At which strain along [1-100] under uniaxial stress does the uniaxial stress of InAs (wurtzite) come to 0.615 GPa, within 0.100 GPa? Calculations with PET-OMAD-S in UPET 0.3.1 answer this. Results are available for -2, -1, +1 and +2 %, and nowhere in between.

A first calculation at −2 % yields −1.292 GPa. It is known that more stretching needs more tensile stress. With the current value too low, the next setting is −1 %, and it gives −0.656 GPa. A linear estimate from the previous two runs gives about +1.0 %. Next comes +1 %, the nearest available setting, with 0.627 GPa. With the target of 0.615 GPa met within the tolerance, the search ends.